For Si3Sn (P3m1), the biaxial strain in the (0001) plane that gives an in-plane stress of 1.4 GPa, within 0.3 GPa, is sought with PBE calculations in ABINIT. Runs can be made at -2, -1, +1 and +2 % and at no other settings.

The first run, at -1 %, gives -1.6 GPa. It is known that more stretching needs more tensile stress. With the current value too low, the next setting is +2 %, giving 3.0 GPa. On a straight line through the last two points, the target lies at about +1.0 %. A run at the nearest setting, +1 %, gives 1.5 GPa. The result lies within tolerance, and the search is complete after three runs.